The target is a Debye temperature of 385 K, within 10 K, and the candidates are 9 crystals of space group Pmc2_1. Calculations with SevenNet-l3i5 in SevenNet are run for one of them at a time. The following table shows the mean atomic mass, which is known for every candidate.

| candidate | mean atomic mass (u) |
|---|---|
| NbIr2MoSi2 | 105 |
| Pt4SiGe | 147 |
| ZrTi3Si4 | 43 |
| Ni2SiGe | 55 |
| La4Se3SO2 | 86 |
| ZrTiSi2 | 49 |
| LiInSnO4 | 43 |
| Na2SrCdSb2 | 82 |
| CoPdSi2 | 55 |

Among crystals of space group Pmc2_1, a higher mean atomic mass has mostly gone with a lower Debye temperature in earlier results. We use this to decide which candidate to try. Our first choice is ZrTiSi2. The result is 512 K. That is too high, so we turn to a crystal with a higher mean atomic mass: Na2SrCdSb2, whose mean atomic mass is 82 u. It gives 150 K. Since the value is too low, we pick a candidate with a lower mean atomic mass. That is Ni2SiGe, at 55 u, which yields 379 K. This crystal satisfies the requirement, and we can stop after three runs.